The aim is to find the strain along [100] under uniaxial stress at which the uniaxial stress of LaHfNO2 (I2_12_12_1) reaches -1.20 GPa, to within 0.30 GPa. This is determined from calculations with PBEsol in VASP 6.6.1. Calculations are available only at -1, -0.5, +0.5 and +1 %.

A first run at +0.5 % yields 1.32 GPa.

At this stage the result is too high. It is known that more stretching needs more tensile stress, so the search moved to -0.5 %, which gave -1.34 GPa.

That is close enough to the target of -1.20 GPa, and the search stops after two runs.

An interpolation between the runs puts the point of exactly -1.20 GPa at roughly -0.447 %.